This section determines the pressure that brings the lattice parameter c of ZrTiSiGe (Pm) to 5.860 Å within 0.010 Å. The calculations use PBEsol in the unnamed code. The setting must come from the list 0, 4, 8 and 12 GPa, as these are the only values at which a run is possible.

The search opens with a run at 12 GPa. It yields 5.781 Å. So far the value is too low. Given that pressure usually shortens the lattice parameters, the search turns to 8 GPa, where the calculation yields 5.837 Å. We continue in the same direction, since the last step does not go far enough, and run at 4 GPa. This gives 5.903 Å. The settings 4 GPa and 8 GPa are neighbours, and the target 5.860 Å lies between their results, yet neither result falls within the tolerance. The closer of the two is 8 GPa, with 5.837 Å. A straight line between the two results reaches the target at about 6.6 GPa.